We determine the strain along [010] under uniaxial stress for which the transverse strain of Si4Ge3C (Amm2) comes to −0.38 %, within 0.04 %, by a sequence of calculations with PBE+D3(BJ) in CP2K. At settings other than -1.6, -0.8, +0.8 and +1.6 %, no runs could be done.

Starting at −0.8 %, one obtains 0.18 %. The current result is too high, and a crystal that is stretched in one direction usually shrinks across it. This fixes the side on which the next setting is chosen. At +0.8 % the calculation gives −0.19 %. Drawing a straight line through the two most recent results gives an estimate of about +1.62 %. At the nearest available setting, +1.6 %, the value is −0.38 %. This result is close enough to the target of −0.38 %, so the search stops here, after three runs in total.